At which biaxial strain in the (0001) plane does the mean nearest-neighbour distance of MgZn3S4 (P3m1) come to 2.342 Å, within 0.001 Å? Calculations with MACE-MPA-0+D3(BJ) in MACE 0.3.16 answer this. Runs are available only at the following settings: 0, +1, +2 and +3 %.

A first run at +2 % yields 2.353 Å. So far the result is too high. It is known that stretching a crystal usually moves its atoms apart, which points the search toward +1 %. That run gives 2.348 Å. The last two runs, joined by a straight line, give an estimate of about -0.2 %. The next run therefore goes to 0 %, the nearest available setting, giving 2.342 Å. This is close enough to 2.342 Å, so no further runs are needed.

All runs from this section are collected below, in the order in which they were made.

| strain (%) | mean nearest-neighbour distance (Å) |
|---|---|
| 2 | 2.353 |
| 1 | 2.348 |
| 0 | 2.342 |